At which biaxial strain in the (0001) plane does the minimum direct gap of LiNbO3 (R3c) reach 4.31 eV, within 0.01 eV? Calculations with MN15-L in VASP 6.6.1 answer this. The structures used here come from an earlier relaxation with r2SCAN. Runs can only be done at -2, -1, 0, +1 and +2 %. Nothing in between is available.

We start at 0 % and obtain 4.33 eV. The first value lies above the target. Which way to move is not yet known, so a second run follows at -1 %, with 4.36 eV. From a linear estimate through the last two points, the target lies near +0.7 %. The closest available setting, +1 %, yields 4.31 eV. That is close enough to the target of 4.31 eV, so the search stops here after three runs.